Candidates among crystals that contain indium for a specified volume per atom

Which of 10 crystals that contain indium has a volume per atom of 17.7 Å³, within 0.5 Å³? I calculate the volume per atom one candidate at a time with r2SCAN in the unnamed code.

Below, I list the known mean atomic mass of every candidate.

```
candidate        structure  mean atomic mass (u)
InAg5                  R32                   109
In2Ru               P4/mmm                   110
Ga4In3As7              R3m                    82
ScInCu            P6_3/mmc                    74
InCuSn                R-3m                    99
InGe           zinc blende                    94
Al3In3SbAs2P3           Pm                    66
YAlGaInO6               R3                    40
Sc2InN3             P4/mmm                    41
InCuO                 Cmme                    65
```

Among crystals that contain indium, a higher mean atomic mass has mostly gone with a larger volume per atom in earlier results. This guides which candidate I try next.

First, Ga4In3As7: 25.2 Å³.

The result is above the target. Next is Sc2InN3, whose mean atomic mass is lower at 41 u. It gives 11.8 Å³.

A linear estimate places the target at about 59 u in mean atomic mass. Among the remaining crystals, InCuO (65 u) is nearest. Its result is 17.8 Å³.

This crystal meets the target, which ends the search after three runs.